The question is which of 13 crystals that contain lanthanum has a density of states near the Fermi level of 0.798 states/eV per atom, to within 0.030 states/eV per atom. To answer it, we calculate the density of states near the Fermi level candidate by candidate, using r2SCAN in the unnamed plane-wave code.

Here is the mean nearest-neighbour distance for each candidate, as found in earlier calculations:

```
candidate            mean nearest-neighbour distance (Å)
LaZnSbS (P4/nmm)                                   2.791
LaSi2 (I4/mmm)                                     2.468
La3InO (Pm-3m)                                     2.753
LaNiSnH2 (P6_3/mmc)                                1.979
LaB6 (Pm-3m)                                       1.860
SrLaNb2O6 (I-42m)                                  2.156
LaAg2 (Imma)                                       2.947
La2CuPd (P4/mmm)                                   3.164
LaSi2 (I4_1/amd)                                   2.605
LaCo2B2 (I4/mmm)                                   2.193
LaHfN2 (R-3m)                                      2.353
CaLaRu2O6 (Fm-3m)                                  2.126
La2Y2O (P4/mmm)                                    2.685
```

To choose well, we use what earlier results show for crystals that contain lanthanum, namely that a larger mean nearest-neighbour distance mostly comes with a higher density of states near the Fermi level.

For SrLaNb2O6, the first one we try, the density of states near the Fermi level is 0.359 states/eV per atom. Since the result is too low, the next candidate should have a larger mean nearest-neighbour distance. We take La3InO (2.753 Å) and get 0.628 states/eV per atom. Following a straight line through the two latest results, we want a mean nearest-neighbour distance near 3.130 Å. La2CuPd, with 3.164 Å, is the closest one left. It gives 0.857 states/eV per atom. A linear estimate based on the last two results points to a mean nearest-neighbour distance of about 3.058 Å. We pick LaAg2, whose mean nearest-neighbour distance of 2.947 Å is nearest among the remaining crystals, and get 0.789 states/eV per atom. That is the crystal we wanted. The search ends here.